Among 8 crystals that contain nitrogen, a crystal is sought whose band gap equals 2.1 eV to within 0.1 eV. Candidates are calculated one after the other with HSE06@PBE in GPAW. The crystal structures used here had previously been relaxed with PBEsol. The table below lists the candidates together with their mean atomic masses, which are already known.

| candidate | structure | mean atomic mass (u) |
|---|---|---|
| YIn2N3 | P-3m1 | 60.09 |
| KCNO | Pbcm | 20.28 |
| Y2InN3 | Immm | 55.78 |
| RbInH8N4 | P4/n | 18.88 |
| ZnH4SeN2 | P2_1 | 22.05 |
| YAlGaInN4 | Cm | 44.56 |
| Sr6TeCN2 | P4/mmm | 69.33 |
| Zr2HfSi3N8 | Pm | 39.80 |

Earlier results for crystals that contain nitrogen show that those with a higher mean atomic mass mostly have a smaller band gap. This guides the choice of candidates.

Starting with ZnH4SeN2, the calculation gives a band gap of 3.6 eV. The result lies above the target. Moving to a higher mean atomic mass, the next candidate is Zr2HfSi3N8, at 39.80 u, and it gives 3.2 eV. As the value exceeds the target, the next candidate is chosen with a higher mean atomic mass. This is Y2InN3 (55.78 u), which yields 2.4 eV. A straight line through the last two results puts the target at a mean atomic mass of about 61.77 u. Of those left, YIn2N3 comes nearest (60.09 u), and it gives 1.9 eV. The search ends here without a match. Taken together with the guiding rule, the results so far place the mean atomic mass of the wanted crystal between 55.78 u and 60.09 u, yet none of the untried candidates falls in this interval. The closest result, obtained after four runs, was that of YIn2N3, at 1.9 eV.